## The pressure at which MgTiO3 (R-3c) reaches a given lattice parameter a

The question here is what pressure brings the lattice parameter a of MgTiO3 (R-3c) to 5.13 Å, within 0.01 Å. Runs with rigid-ion Morse in LAMMPS 22 Jul 2025 are used to find it. The data set contains runs for 0, 3, 6 and 12 GPa, and for no other settings.

The first run, at 0 GPa, gives 5.18 Å. Because pressure usually shortens the lattice parameters, a value that is too high tells us which side to search next. The next setting is 3 GPa, with a result of 5.15 Å. Drawing a straight line through the last two results puts the target near 5.0 GPa. The closest setting that can be used is 6 GPa, and it gives 5.13 Å. That lies close enough to the target of 5.13 Å, so no further runs are needed.